Selecting a crystal by its density of states near the Fermi level from among crystals that contain tantalum

We search 15 crystals that contain tantalum for one whose density of states near the Fermi level equals 0.471 states/eV per atom within 0.030 states/eV per atom. Each candidate requires a calculation with LDA, carried out in GPAW 26.7.0. The following table gives the known mean atomic mass of every candidate.

| candidate | mean atomic mass (u) |
|---|---|
| TaAlCuPt (F-43m) | 116.64 |
| TaSnS4 (P-6m2) | 71.32 |
| TaAgIrMo (Pmm2) | 144.25 |
| Ba2TiTaO6 (P4/mmm) | 59.95 |
| Ta2Te (P-3m1) | 163.17 |
| TaSiGe (Fdd2) | 93.89 |
| Ba2TaFeO6 (P4/mmm) | 60.74 |
| TaCoIrRu (Pmmm) | 133.29 |
| TaRe2 (I4/mmm) | 184.46 |
| TaSiC2 (Pmm2) | 58.26 |
| TaSiGe (Cm) | 93.89 |
| TaNbWC3 (P3m1) | 82.29 |
| TaWSi (Cmcm) | 130.96 |
| TaRu (P4/mmm) | 141.01 |
| TiTaW2 (Pmmm) | 149.12 |

Since earlier results for crystals that contain tantalum show that a higher mean atomic mass mostly comes with a higher density of states near the Fermi level, the candidates are chosen with this in mind.

We begin with TaWSi, which gives 0.529 states/eV per atom. The result exceeds the target. The next candidate therefore has a lower mean atomic mass: TaAlCuPt (116.64 u), which gives 0.486 states/eV per atom. The result falls within the tolerance, and the search among the crystals stops here after two runs.